# Finding a crystal with a given maximum zone-centre phonon frequency without LO shift among crystals that contain boron

Here we search for a maximum zone-centre phonon frequency without LO shift of 1191 cm⁻¹, within 20 cm⁻¹, among 12 crystals that contain boron. Candidates are calculated one at a time with LDA in CP2K.

From earlier calculations we already know the mean nearest-neighbour distance of every candidate. Here they are:

| candidate | structure | mean nearest-neighbour distance (Å) |
|---|---|---|
| AlBBiAs | P3m1 | 2.25 |
| InB2N3 | P6_3/mcm | 1.55 |
| Al2GaB2As5 | Imm2 | 2.27 |
| AlB3As4 | P-43m | 2.14 |
| In3BSb4 | P-43m | 2.51 |
| AlB2AsP2 | I-4m2 | 2.07 |
| InBN2 | P-4m2 | 1.77 |
| AlBSbAs | Pmm2 | 2.27 |
| BP | zinc blende | 1.94 |
| AlBSbP | P3m1 | 2.14 |
| B2SbN3 | P6_3/mcm | 1.56 |
| B2Te5 | I4/m | 2.38 |

For crystals that contain boron, a larger mean nearest-neighbour distance mostly goes with a lower maximum zone-centre phonon frequency without LO shift, according to earlier results. This helps us decide which candidate to try.

1. For BP, our first candidate, the calculation gives 828 cm⁻¹.
2. Too low. Next is InB2N3, whose mean nearest-neighbour distance is smaller, at 1.55 Å. Its result is 1193 cm⁻¹.

The result is within the tolerance, and this crystal is the one the search was after.